Strain along [11-20] under uniaxial stress as a means of setting the volume per atom of Tm (hcp)

The aim here is to find the strain along [11-20] under uniaxial stress for which Tm (hcp) has a volume per atom of 29.96 Å³, within 0.02 Å³, using PET-OMat-S calculations in UPET. Runs are limited to -3, -2, -1 and 0 %, and no intermediate settings are available.

A first calculation is made at −2 % and gives 30.13 Å³.

Physically, stretching a crystal usually gives it more volume. As the value so far is too high, the next run was made with −3 %, which yields 29.97 Å³.

With this, the target of 29.96 Å³ is met within the tolerance, and the search stops here.